MgZn3S4 (P3m1): band gap against biaxial strain in the (0001) plane

This search varies the biaxial strain in the (0001) plane for MgZn3S4 (P3m1). The target is a band gap of 2.380 eV, give or take 0.004 eV. The calculations use PBE in GPAW. The crystal structures were relaxed beforehand with PBEsol. We can run at -1.5, -0.75, 0, +0.75 and +1.5 %. No other settings are possible.

At 0 %, the first run yields 2.353 eV.
This is too low. One run does not show which way to go. A second run at -0.75 % gives 2.370 eV.
By a linear estimate, the target lies at about -1.19 %. The next run is at -1.5 %, the nearest available setting. It yields 2.379 eV.
This falls within the tolerance of the target value, 2.380 eV. The search ends after three runs.